The aim is to find the biaxial strain in the (001) plane at which ZrHfGe2O8 (Pmmm) has a mean nearest-neighbour distance of 1.941 Å to within 0.002 Å, using PET-OMAD-S+D3(BJ) in UPET. We can carry out calculations at -1, 0, +1 and +2 %, and at no other settings.

We started at 0 %, which gives 1.955 Å. At this stage the value is too high. Given that stretching a crystal usually moves its atoms apart, the next setting is −1 %, at 1.942 Å. That falls within the tolerance, which ends the search after two runs.